Finding the pressure at which SrCdF4 (R-3m) reaches a set lattice parameter c

Problem: at which pressure does the lattice parameter c of SrCdF4 (R-3m) reach 18.8969 Å, within 0.0400 Å? Calculations with MACE-MPA-0 in MACE 0.3.16 answer this. Results can be obtained for 0, 4, 8 and 12 GPa, and for no other settings.

Run one is made at 0 GPa and gives 19.5224 Å.

Next step: 8 GPa, chosen because the value is too high and pressure usually shortens the lattice parameters. This run gives 19.0068 Å.

Right direction, too short a step: 12 GPa is tried next and gives 18.8118 Å.

The target of 18.8969 Å lies between the results for 8 GPa and 12 GPa, which are neighbouring settings, but neither result is within the tolerance. The closest is 12 GPa, with 18.8118 Å. A straight line between the two results reaches the target at about 10.3 GPa.